# Screening crystals of space group I-4m2 that contain sulfur by density

This search goes through 9 crystals of space group I-4m2 that contain sulfur to find one with a density of 5.357 g/cm³, within 0.100 g/cm³. Candidates are calculated one by one with PBE, using the unnamed code. The table below lists the mean atomic mass of each candidate, which is already known.

| candidate | mean atomic mass (u) |
|---|---|
| GeAs2Te2S2 | 77.4 |
| GeBi2Te2S2 | 115.7 |
| Cd3SeS2 | 80.1 |
| YNbSiGeS8 | 44.9 |
| Cd2PbSe2S | 103.7 |
| ErAgSO | 80.8 |
| Sc2GeTe2S2 | 68.8 |
| Hg3TeS2 | 132.2 |
| GeSb2Te2S2 | 90.8 |

To decide which candidate to try, we use what is known about crystals of space group I-4m2 that contain sulfur. Earlier results show that those with a higher mean atomic mass mostly have a higher density.

The first calculation is for YNbSiGeS8 and gives 3.343 g/cm³. This is too low, so the next candidate should have a higher mean atomic mass. We take ErAgSO, whose mean atomic mass is 80.8 u. It gives 7.446 g/cm³. Linear estimate: a mean atomic mass of about 62.5 u. Nearest candidate left: Sc2GeTe2S2, with 68.8 u. Result: 4.606 g/cm³. From the last two results, a straight line points to a mean atomic mass near 72.0 u. GeAs2Te2S2 is nearest among those left, with 77.4 u, and gives 5.364 g/cm³. The value is within the tolerance. This crystal is therefore the one sought, and the search ends after four runs.